This section searches 12 crystals of four elements for a maximum zone-centre phonon frequency without LO shift of 276.7 cm⁻¹, with a tolerance of 30.0 cm⁻¹. The calculations use PBEsol in VASP and proceed candidate by candidate. The bulk modulus of each candidate has been calculated before. The table that follows reports these results.

```json
[
  {"candidate": "Mg2SiGeN4", "structure": "Pc", "bulk modulus (GPa)": 168.10},
  {"candidate": "MgZnHg2Te4", "structure": "Pmm2", "bulk modulus (GPa)": 42.27},
  {"candidate": "Ba2CdSe2F2", "structure": "P-4m2", "bulk modulus (GPa)": 50.06},
  {"candidate": "Al2GaPN2", "structure": "P3m1", "bulk modulus (GPa)": 129.53},
  {"candidate": "SnPbSeS", "structure": "R3m", "bulk modulus (GPa)": 57.23},
  {"candidate": "CuAgBi2O4", "structure": "P-6m2", "bulk modulus (GPa)": 103.28},
  {"candidate": "CaMg2PN", "structure": "P4/mmm", "bulk modulus (GPa)": 84.83},
  {"candidate": "Al3NiCuRu", "structure": "P3m1", "bulk modulus (GPa)": 171.78},
  {"candidate": "KCuAgI3", "structure": "Pmm2", "bulk modulus (GPa)": 25.64},
  {"candidate": "GaInCu2O4", "structure": "R-3m", "bulk modulus (GPa)": 145.45},
  {"candidate": "Sr2HfTiO6", "structure": "I4/m", "bulk modulus (GPa)": 172.83},
  {"candidate": "SrLiIn3P4", "structure": "P-43m", "bulk modulus (GPa)": 52.55}
]
```

In earlier results for crystals of four elements, the bulk modulus and the maximum zone-centre phonon frequency without LO shift mostly rise together, so a higher bulk modulus points to a higher maximum zone-centre phonon frequency without LO shift. This rule informs the choice. The first candidate is Al3NiCuRu. Its maximum zone-centre phonon frequency without LO shift comes out as 348.8 cm⁻¹. The result exceeds the target. We therefore turn to GaInCu2O4, whose bulk modulus of 145.45 GPa is lower. Its value is 724.3 cm⁻¹. For GaInCu2O4, the value moved the wrong way. So the bulk modulus does not decide the matter alone. The search proceeds. The next candidate, Ba2CdSe2F2, has a lower bulk modulus of 50.06 GPa, since the last result was too high. It gives 278.4 cm⁻¹. The tolerance is satisfied. The search ends with this crystal.